For InS (R-3m), we look for the share of S replaced by Se that gives a lattice parameter c of 24.49 Å, to within 0.03 Å. Each run is a rev-vdW-DF2 calculation in VASP. The choice is restricted to 0, 12.5, 62.5, 87.5 and 100 %, since these are the only settings at which a run can be made.

The first run, at 62.5 %, gives 25.04 Å.

This is too high, and a single run does not tell us which way to go. A second run at 12.5 % gives 24.55 Å.

We moved in the right direction, but too little. The next run, further on at 0 %, gives 24.40 Å.

Between 0 % and 12.5 % the result passes 24.49 Å, but there is no setting in between to try, and neither end lies close enough. We report 12.5 % as the closest, with 24.55 Å. A linear estimate places the target near 7 %.

The table below lists all runs described above, in the order in which they were carried out.

```
share replaced (%)	c (Å)
62.5	25.04
12.5	24.55
0	24.40
```